It is to be found which of 13 crystals of four elements reaches a maximum zone-centre phonon frequency without LO shift of 586.36 cm⁻¹ to within 10.00 cm⁻¹. For this, SevenNet-0 calculations in SevenNet are run on one candidate at a time.

Known values of the mean atomic mass are available for every candidate, as listed here.

```
candidate	mean atomic mass (u)
Ni2PtIrSi4 (Pm)	77.13
CoPtRu2Si4 (Pm)	71.06
Ti2TaCo8W (R3m)	77.67
YSc2InO6 (Cm)	38.96
GaMo4P2C (P-3m1)	65.94
Zr4AlGeC2 (P-6m2)	61.07
Al4SbAsP2 (Pmm2)	45.82
CoNi4Pt3Si8 (Cm)	68.98
CeWPb2S6 (P4/mmm)	93.07
Sr2ZrSnO6 (Pmm2)	48.12
MgZnFe2F10 (C2)	27.95
Ti2Pt2SiGe (Pmn2_1)	97.77
Zr3WSi2Ge2 (Pm)	82.37
```

For crystals of four elements, it is known from earlier results that a higher mean atomic mass mostly goes with a lower maximum zone-centre phonon frequency without LO shift. Candidates are chosen with this in mind. A first calculation was made for Zr4AlGeC2, giving 486.91 cm⁻¹. Since the result was too low, Al4SbAsP2 was chosen next for its lower mean atomic mass of 45.82 u. A value of 383.41 cm⁻¹ was obtained. Contrary to the rule of thumb, Al4SbAsP2 gave a value further from the target, which shows that the mean atomic mass does not decide the matter alone. The search was then continued. Since the result was too low, MgZnFe2F10 was chosen next for its lower mean atomic mass of 27.95 u. A value of 587.68 cm⁻¹ was obtained. With this result, the crystal sought is identified, and the search is stopped.